We want to find the pressure at which VMoS5 (I4mm) has a lattice parameter c of 10.59 Å, to within 0.09 Å. The calculations are done with PBE in VASP. The runs can only be carried out at the following settings: 0, 2, 4 and 8 GPa.

At 8 GPa, the first calculation gives 9.18 Å. Known from physics: pressure usually shortens the lattice parameters. With the current value too low, the search moves to 4 GPa and obtains 10.27 Å. From a linear estimate through the two most recent runs, the target should lie at about 2.8 GPa. The next run is at 2 GPa, the nearest available setting, and gives 10.63 Å. The result is within the tolerance, which completes the search. In total we made three runs.